Locating a crystal of required electron affinity among films with (010) faces that contain sulfur

A crystal is sought among 10 films with (010) faces that contain sulfur whose electron affinity lies within 0.07 eV of 3.98 eV. The candidates are calculated in turn with r2SCAN, run in VASP. Earlier calculations have already determined the band gap of each candidate. These values are listed here.

| candidate | crystal structure | film | band gap (eV) |
|---|---|---|---|
| HfTiS4(010) | Cmmm | 16.8 Å | 0.370 |
| Ag2SO4(010) | Fddd | 5.7 Å | 1.885 |
| MgPbS2(010) | Pmmn | 8.5 Å | 1.617 |
| Cu2GeS3(010) | Cc | 11.2 Å | 0.742 |
| InCuSeS(010) | Cc | 4.0 Å | 1.733 |
| Cu2SiSeS2(010) | Imm2 | 5.5 Å | 0.847 |
| SrSO3(010) | P2_1/m | 7.9 Å | 4.547 |
| BaTiAg2S4(010) | I222 | 3.5 Å | 1.943 |
| CuAgS(010) | Cmcm | 13.4 Å | 0.542 |
| Li3AlGa2Se3S3(010) | Cm | 16.5 Å | 1.502 |

For films with (010) faces that contain sulfur, earlier results suggest that a larger band gap usually comes with a smaller electron affinity, so the choice follows that trend. For SrSO3(010), chosen first, the result is 1.37 eV. The last value is too low. Choosing a smaller band gap leads to BaTiAg2S4(010), with a band gap of 1.943 eV, which gives 4.00 eV. Its result lies within the tolerance, so this is the crystal that was looked for.